Among 14 crystals that contain nitrogen, we are looking for one whose density is 5.535 g/cm³, to within 0.100 g/cm³. Each candidate is calculated in turn with PBE+D4 in CP2K 2026.2.

We already know the mean atomic mass of all candidates, as the following table shows.

| candidate | mean atomic mass (u) |
|---|---|
| AlB3N4 (Pmm2) | 14 |
| GaBPN (P-6m2) | 31 |
| In2PN (Pmc2_1) | 69 |
| GaBSbN (P3m1) | 54 |
| Al4As2PN (I-4) | 38 |
| GaAlN2 (P-4m2) | 31 |
| MgSiN2 (I-42d) | 20 |
| Ba6Bi2PN (P-6m2) | 129 |
| Sr2ZnN2 (I4/mmm) | 54 |
| BaCa2BiN (P4/mmm) | 88 |
| AlInSbN (P3m1) | 69 |
| LaSbN2Cl2 (Pmm2) | 60 |
| Ca3SbN (Pm-3m) | 51 |
| Al2Ga2AsN3 (P3m1) | 39 |

When choosing among crystals that contain nitrogen, it helps that a higher mean atomic mass has mostly gone with a higher density in earlier results for such crystals. We let this guide the search. The first candidate is Ca3SbN, and its density comes out at 3.734 g/cm³. That is too low, so next we take a crystal with a higher mean atomic mass: BaCa2BiN, whose mean atomic mass is 88 u. It gives 5.274 g/cm³. The value lies below the target, so we turn to Ba6Bi2PN, whose mean atomic mass of 129 u is higher. It comes out at 5.570 g/cm³. This crystal matches the target of 5.535 g/cm³, so the search ends after three runs.